The task is to identify which of 10 crystals that contain lanthanum has a band gap of 1.58 eV, within 0.20 eV. The band gap is calculated with MS2 in VASP, one candidate at a time. All structures were first relaxed using PBE, and the present calculations were performed on these relaxed structures. As a basis for the selection, the table lists the previously known mean atomic mass of each candidate.

| candidate | mean atomic mass (u) |
|---|---|
| LaLuAl2O6 (R32) | 46.4 |
| LaAgSO (P4/nmm) | 73.7 |
| La2ScAlO6 (P4/mmm) | 44.6 |
| LaZnPO (P4/nmm) | 62.8 |
| LaAl2BiO6 (I-42m) | 49.8 |
| La2Zn17 (R-3m) | 73.1 |
| Ba3La2Bi3 (P-4m2) | 164.6 |
| LaAlO3 (R-3c) | 42.8 |
| La2AlGaO6 (R-3) | 47.1 |
| LaYRu4Sb4 (C2/m) | 111.9 |

For crystals that contain lanthanum, earlier results indicate that the band gap is mostly smaller where the mean atomic mass is higher. This trend is used to choose the next candidate. Starting with La2ScAlO6, one obtains a band gap of 3.13 eV. This is too high, so a crystal with a higher mean atomic mass is taken next. The choice is LaAgSO, with a mean atomic mass of 73.7 u, and it gives 1.59 eV. It is thus the crystal that was sought, and the search ends here.